### Which pressure sets the lattice parameter b of Ga3InSb4 (Amm2) to a given value

The aim is the pressure at which Ga3InSb4 (Amm2) has a lattice parameter b of 8.86 Å (tolerance 0.01 Å). Runs were done with PBE+D3 in SIESTA. There are no runs outside 0, 1, 2 and 4 GPa, so intermediate settings cannot be checked.

A first run at 0 GPa yields 8.92 Å.

The last value is too high, and pressure usually shortens the lattice parameters. The next setting is therefore 1 GPa, with a result of 8.86 Å. That is close enough to 8.86 Å to be within the tolerance, so no further runs are needed.